The band gap of crystals that contain silicon and how to select by it

The task is to pick from 9 crystals that contain silicon the one whose band gap comes within 0.300 eV of 7.279 eV. Calculations with HSE06 in the unnamed code are run for one candidate at a time. Before these calculations, the structures were relaxed with PBEsol, a different method. Before any calculation, the mean atomic mass of all candidates is known. It is listed below.

| candidate | structure | mean atomic mass (u) |
|---|---|---|
| SiO2 | P6_222 | 20 |
| HfTiSiSnO8 | I-4m2 | 42 |
| AlGa3Si4Pb4H4 | P3m1 | 74 |
| ZrSiO4 | P4/nbm | 31 |
| Co4Si3Ge | R3 | 49 |
| Ba4AlGa3Si4H4 | P3m1 | 56 |
| LuScSiGeO7 | P1 | 39 |
| SiO2 | P6_522 | 20 |
| Si2Ge2PbC5 | R3m | 47 |

For crystals that contain silicon, earlier results indicate that mean atomic mass and band gap mostly run against each other. A higher mean atomic mass tends to mean a smaller value of band gap, and we let this steer the search. Beginning with Ba4AlGa3Si4H4, we find 0.920 eV. The value lies below the target, so the next candidate should have a lower mean atomic mass. We take SiO2 (P6_222), with 20 u, and obtain 7.423 eV. The result meets the condition, so this is the crystal sought, found after two runs.